## Search among crystals that contain tungsten for a specified volume per atom

This section describes a search among 16 crystals that contain tungsten for a volume per atom of 16.4 Å³ (tolerance 0.2 Å³). Candidates were calculated sequentially with PET-OMAD-S in UPET.

Known values of mean atomic mass for the candidates are collected in the table below.

```
candidate          mean atomic mass (u)
WMo6 (C2/m)                      108.51
Al3Ga3WO12 (R3)                   35.05
Ta2NbW3C5 (P1)                    96.94
HfW2Mo3N6 (P-3m1)                 76.51
Ba2CaWO6 (I4/m)                   59.46
Al4W (Cm)                         58.35
Ta3VW2C6 (P-6)                    86.13
Ta2W3Si5Ge5 (Cm)                  94.47
TiWSi4 (F222)                     57.34
MgZnW2O8 (P2)                     48.78
SrCaZnWO6 (Pc)                    47.29
PdWGe (P-62m)                    120.96
W3Mo5N8 (Cm)                      71.46
Ta2PtW (Ama2)                    185.20
PdWGe (P4/nmm)                   120.96
WGeO4 (I-4m2)                     53.41
```

Among crystals that contain tungsten, a higher mean atomic mass has in earlier results mostly gone with a larger volume per atom. The selection of candidates was guided accordingly.

1. The calculation for W3Mo5N8, the first candidate, gives 9.9 Å³.
2. As the result falls short of the target, we turned to Ta2PtW, whose mean atomic mass is higher (185.20 u). The calculated value is 16.4 Å³.

This crystal meets the requirement, and no further candidates were examined.